# Finding the biaxial strain in the (001) plane that gives FeS2 (Pnnm) a chosen band gap

We want the band gap of FeS2 (Pnnm) to come to 0.76 eV, within 0.02 eV, and ask which biaxial strain in the (001) plane achieves this. The answer comes from PBE calculations in VASP. Only the settings -2, -1, 0, +1 and +2 % are open to calculation, and no values in between can be tried.

We begin at 0 % and obtain 0.84 eV. Too high, then. One point says nothing about direction, so we add a run at −1 % and obtain 0.92 eV. Drawing a straight line through the last two results, we expect the target at roughly +1.0 %. We run at +1 %, the closest available setting, and obtain 0.75 eV. The search is finished, since this value is close enough to 0.76 eV. It took three runs.

All of these runs are gathered in the table that follows, listed in the order in which they were done.

| strain (%) | band gap (eV) |
|---|---|
| 0 | 0.84 |
| −1 | 0.92 |
| 1 | 0.75 |